### Finding the biaxial strain in the (001) plane that gives ScGeSbTe4 (Cmme) a target volume per atom

I wanted to find the biaxial strain in the (001) plane at which ScGeSbTe4 (Cmme) has a volume per atom of 29.42 Å³, give or take 0.04 Å³, and used LDA in SIESTA to get there. The only settings I can do runs at are -0.8, 0, +0.8 and +1.6 %.

My first run was at 0 %, which gives 29.14 Å³. So far the value is too low. We know that stretching a crystal usually gives it more volume, so the next setting I tried was +1.6 %. It gave 29.69 Å³. The straight line through the last two results hits the target around +0.81 %. The closest setting is +0.8 %, and that gives 29.43 Å³. This is close enough to 29.42 Å³, so no further runs were needed.